# Which of the crystals that contain chlorine has the wanted band gap?

The task: find, among 13 crystals that contain chlorine, a crystal whose band gap is 4.63 eV, within 0.20 eV. Each candidate gets its own PBE calculation in GPAW.

From earlier calculations, each candidate has the following mean nearest-neighbour distance:

```
candidate            mean nearest-neighbour distance (Å)
Na2BrCl (R-3m)                                    2.9058
AlAuAsCl (R3m)                                    2.3239
CdHgPCl (Pmm2)                                    2.5387
Li4BrCl3 (Cmmm)                                   2.5965
PdPtCl8 (Imm2)                                    2.3257
LuH2Cl (P6/mmm)                                   2.2633
Mg2AsCl (P3m1)                                    2.5498
RbCl (P6_3/mmc)                                   3.2660
NaHgCl2 (P4/mmm)                                  2.8561
CsCl (CsCl type)                                  3.6349
Cu2Ag2BrCl3 (Pmm2)                                2.6076
Sr2Zr2As3Cl3 (Amm2)                               2.7612
K2SnPbCl6 (P4/mmm)                                3.0224
```

The choice follows a trend seen in earlier results for crystals that contain chlorine. Those with a larger mean nearest-neighbour distance mostly have a larger band gap.

For Mg2AsCl, our first candidate, the band gap is 1.28 eV. Since the value lies below the target, we move to a larger mean nearest-neighbour distance and take RbCl, at 3.2660 Å. It yields 4.52 eV. This crystal meets the requirement, and we end the search.